Tuning the density of WMoSeS3 (Cm) by adjusting the biaxial strain in the (100) plane

We want to find the biaxial strain in the (100) plane at which WMoSeS3 (Cm) has a density of 7.13 g/cm³, allowing a tolerance of 0.02 g/cm³. The calculations use PBE+D3(BJ) in VASP 6.6.1. The available settings for this search are -3, -2, -1 and 0 %, so the answer has to be taken from these alone.

Starting at 0 %, we obtain 7.03 g/cm³. With the value too low, the choice of the next setting follows from the fact that stretching a crystal usually lowers its density. Accordingly, -1 % is tried next, and it yields 7.14 g/cm³. This lies within the tolerance, which completes the search.